## Which of the films that contain fluorine meets an electron affinity target

Target electron affinity 8.04 eV, tolerance 0.20 eV, among 11 films that contain fluorine. Calculations one candidate at a time, PBE in the unnamed plane-wave code.

Band gap of each candidate, from earlier calculations:

```
candidate      crystal structure                    film  band gap (eV)
Cs5Cl3F2(110)                  –  14 Å, F at the surface           3.53
CoF3(10-10)                 R-3c                   4.4 Å           0.22
NaFeF3(110)                 Cmcm                  12.1 Å           0.29
RbF(001)               rock salt                  14.4 Å           4.87
SnF2(001)               P4_12_12                  19.3 Å           3.36
Cd3H2F4(111)                   –  10 Å, H at the surface           2.21
Li2ClF(11-20)               P3m1                  14.2 Å           5.45
BaCdPF(100)               P4/nmm                   6.6 Å           0.86
BaF2(001)                   Pnma                  16.0 Å           5.86
CdF2(111)               fluorite                   6.3 Å           3.19
SrClF(100)                P4/nmm                  10.4 Å           5.15
```

Earlier results for films that contain fluorine show that a larger band gap mostly goes with a smaller electron affinity. This guides the choice of the next candidate.

The first candidate, BaCdPF(100), gives 2.87 eV. Being below the target, this result points to a crystal with a smaller band gap. CoF3(10-10), whose band gap is 0.22 eV, gives 8.05 eV. This crystal meets the target within tolerance, found after two runs. End of search.